The question is at which strain along [0001] under uniaxial stress the effective hole mass of Mo2SeS3 (P3m1) reaches 0.74 mₑ, within 0.01 mₑ. Calculations with PBE+D3(BJ) in GPAW 26.7.0 are used to answer it. Runs can be carried out at -3, -2, -1 and 0 %, and at no other setting.

A first run at 0 % gives 0.78 mₑ.

The opening run, at an outermost setting, returned a value above the target. All remaining candidates lie on one side of it. The search continues with -1 %, which gives 0.74 mₑ.

This meets the target of 0.74 mₑ within the tolerance. Two runs were needed in total.